WMo (Cmmm): solving for the biaxial strain in the (010) plane that yields a given maximum zone-centre phonon frequency without LO shift

This search looks for the biaxial strain in the (010) plane that brings the maximum zone-centre phonon frequency without LO shift of WMo (Cmmm) to 283 cm⁻¹ within 1 cm⁻¹, using LAMMPS 22 Jul 2025 with EAM. The settings available for a run are -1.5, -0.75, 0, +0.75 and +1.5 %, and nothing in between.

To begin, we calculate at +1.5 %. The result is 254 cm⁻¹. With the first run at the end of the range already too low, every remaining candidate lies on one side. The workflow picks 0 % and obtains 267 cm⁻¹. A linear estimate from the last two runs suggests -1.85 %. The nearest setting on offer is -1.5 %, and it gives 283 cm⁻¹. This meets the target within the tolerance. The search took three runs in total.

All runs are summarised in the following table, kept in the order in which they ran.

```
strain (%)  max. phonon at Γ, no LO shift (cm⁻¹)
1.5                                          254
0                                            267
-1.5                                         283
```